## A wanted electronic permittivity sought among crystals that contain sulfur

Which of 9 crystals that contain sulfur has an electronic permittivity of 4.5, within 0.2, is determined with r2SCAN in the unnamed code, the electronic permittivity being calculated for one candidate at a time. The crystal structures had been relaxed beforehand with PBEsol. The candidates are listed below together with their band gap, taken from earlier calculations.

| candidate | band gap (eV) |
|---|---|
| TaCu3S4 (P-43m) | 2.088 |
| InBiS3 (R3c) | 1.601 |
| Li4Cd2GeSnS8 (Pm) | 2.634 |
| ScTlS2 (P6_3/mmc) | 1.136 |
| Bi4SeS5 (P2_1/m) | 1.348 |
| Zn2SeS (P3m1) | 2.118 |
| MgZnS2 (P-4m2) | 3.273 |
| Zn2SeS (P-4m2) | 2.234 |
| VCu3S4 (P-43m) | 1.213 |

It is known from earlier results for crystals that contain sulfur that the electronic permittivity is mostly lower when the band gap is larger. The search is directed accordingly.

An electronic permittivity of 7.0 is obtained for the first candidate, VCu3S4.

Since the target has been exceeded, InBiS3 is chosen for its larger band gap of 1.601 eV, and it gives 9.5.

The value obtained for InBiS3 does not follow the expected tendency and moves away from the target. The band gap alone is thus not decisive, and the search proceeds. Since the target has been exceeded, Li4Cd2GeSnS8 is chosen for its larger band gap of 2.634 eV, and it gives 4.6.

With this result, the search is concluded. This crystal meets the target.